For Bi2TeSeS (single layer), the share of Bi replaced by Sc was sought at which the lattice parameter b equals 6.80 Å, within 0.01 Å. The answer was obtained from LDA calculations in GPAW 26.7.0. The settings at which runs are possible are limited to 0, 25, 50 and 75 %.

The search was started at 0 %, where 7.10 Å was obtained.

Since the first run already used an extreme setting and its value came out too high, the search could only continue in one direction. The next run was made at 50 %, which gave 6.92 Å.

From a straight line through the last two runs, the target is expected at about 83 %. The closest available setting is 75 %, and it gave 6.80 Å.

This agrees with the target of 6.80 Å within the tolerance. In total, three runs were made.